### Looking through crystals that contain carbon for a target density of states at the Fermi level

You wanted to know which of the 11 crystals that contain carbon has a density of states at the Fermi level of 0.140 states/eV per atom, within 0.010 states/eV per atom. Since the density of states at the Fermi level has to be calculated for one candidate at a time, I ran them one after another with LDA (VWN) in FLEUR. The geometries come from an earlier relaxation with PBEsol, not from these calculations. Below is a table of the candidates with their mean atomic mass, known in advance.

```
candidate  structure  mean atomic mass (u)
TiC           P6_3mc                  29.9
ErNbC2          R-3m                  71.0
Ti2CN         P4/mmm                  30.4
TaNbVC3         P3m1                  60.1
TaVWC3          P3m1                  75.3
YNbC2           R-3m                  51.5
ZrNbC2          R-3m                  52.0
ScNbC2          R-3m                  40.5
TaVMoC3         P3m1                  60.6
TiTaVC3         P3m1                  52.6
LuNbC2          R-3m                  73.0
```

The choice was guided by earlier results for crystals that contain carbon, where those with a higher mean atomic mass mostly also have a higher density of states at the Fermi level.

1. The first candidate was ErNbC2, with a density of states at the Fermi level of 2.666 states/eV per atom.
2. Since the result was above the target, I moved to TiC, with a lower mean atomic mass of 29.9 u, and got 0.138 states/eV per atom.

That matches 0.140 states/eV per atom, so this crystal is the one the search was after.